**Search over pressure for a target density in MgAgAuSn (F-43m)**

Goal: a density of 9.86 g/cm³ (within 0.03 g/cm³) for MgAgAuSn (F-43m), reached by changing the pressure. Calculations were done with rev-vdW-DF2 in VASP 6.6.1. The possible settings were 0, 1.5, 3 and 4.5 GPa, and runs were restricted to these.

A first run was made at 0 GPa and gave 9.52 g/cm³. Because pressure raises the density and the last result was too low, the next setting followed directly: 3 GPa. Its run gave 9.87 g/cm³. With that, the target was met and the search was closed. Exactly 9.86 g/cm³ would lie at about 2.91 GPa, interpolated between the runs.